Here we search 11 crystals that contain copper for a formation energy of -1.341 eV/atom, allowing 0.040 eV/atom either way. Every calculation is an HSE06 run in the unnamed code, made for one candidate before moving on.

From earlier calculations, the mean nearest-neighbour distance of each candidate is already known, as listed below.

| candidate | mean nearest-neighbour distance (Å) |
|---|---|
| Y3CuN (Pm-3m) | 2.5704 |
| BeCu3Te4 (P-43m) | 2.4518 |
| AlNiCuIr (Pmmm) | 2.5084 |
| CuAg2 (I4/mcm) | 2.6060 |
| MnCuAgSiTe4 (I-4) | 2.6049 |
| ZnCu2GeTe4 (I-42m) | 2.5954 |
| Mn3CuO4 (Fmmm) | 1.9341 |
| Cu2ZnSnSe4 (I-4) | 2.4602 |
| Mg2InCuS4 (I-42m) | 2.3991 |
| GaCuTeS (Cc) | 2.3942 |
| InCu2BSe4 (I-4) | 2.2390 |

Earlier results for crystals that contain copper show that those with a larger mean nearest-neighbour distance mostly have a higher formation energy. We use this to guide the choice.

The search opens with BeCu3Te4, which gives -0.146 eV/atom. Since the value is too high, we choose InCu2BSe4, with a smaller mean nearest-neighbour distance of 2.2390 Å, and obtain -0.394 eV/atom. To bring the value down, we move to Mn3CuO4, whose mean nearest-neighbour distance of 1.9341 Å is smaller. Its result is -1.324 eV/atom. So this is the crystal we were seeking, and no further candidates need be examined.